Calculations with r2SCAN, run in the unnamed code, are used to find the isotropic strain at which Sn (diamond) has a shortest interatomic distance of 2.784 Å to within 0.004 Å. The choice of setting is confined to -3, -2.5, -2, -1.5, -1, -0.5 and 0 %.

The first run, at -1.5 %, gives 2.801 Å. So far the value is too high. It is known that stretching the lattice lengthens the bonds. Accordingly, -3 % is tried next and gives 2.758 Å. Drawing a straight line through the last two results gives about -2.09 %, so the next run is at -2 %, the nearest setting. It gives 2.786 Å. The result is close enough to the target, and no further runs are needed.